Among 11 crystals of three elements, we search for an effective hole mass of 1.653 mₑ, with a tolerance of 0.060 mₑ. The effective hole mass is calculated for one candidate after another, with r2SCAN in GPAW. Before these calculations, the structures had been relaxed with a different method, PBEsol.

We already have the minimum direct gap for each candidate from earlier calculations. Here they are.

```
candidate              minimum direct gap (eV)
GaAgTe2 (I-42d)                            0.8
RbTlO (P4/nmm)                             1.2
LuAlO3 (P6_3/mmc)                          4.6
AlGa2Sb3 (P3m1)                            0.7
Al5InP6 (P3m1)                             2.5
K4HF3 (P4/mmm)                             4.8
HfNiSi (half-Heusler)                      1.4
ZrSnO4 (Cmmm)                              2.9
AlInO3 (P6_3/mmc)                          3.3
ScInN2 (P-4m2)                             2.3
YAlN2 (P3m1)                               3.0
```

Among crystals of three elements, a larger minimum direct gap mostly goes with a larger effective hole mass. This is known from earlier results. It guided my choice.

First we calculate Al5InP6. It gives 0.403 mₑ. That value is too low. We move to a larger minimum direct gap and take K4HF3, whose minimum direct gap is 4.8 eV. The result is 1.625 mₑ. This is within the tolerance. So this crystal is the one, found after two runs.